Calculations with PBE in Quantum ESPRESSO were run for AlAsO4 (I-4) to find the share of As replaced by P giving a density of 2.11 g/cm³, within 0.03 g/cm³. The available settings were 0, 25, 50, 75 and 100 %, and no runs were made at other values.

We started at 75 %, which gave 2.27 g/cm³. This came out too high, but one run alone did not show the direction, so a second run followed at 100 %, giving 2.10 g/cm³. At 100 %, the value of 2.10 g/cm³ met the target of 2.11 g/cm³. In total, two runs were needed. An interpolation between the runs gave about 98.5 % as the setting for exactly 2.11 g/cm³.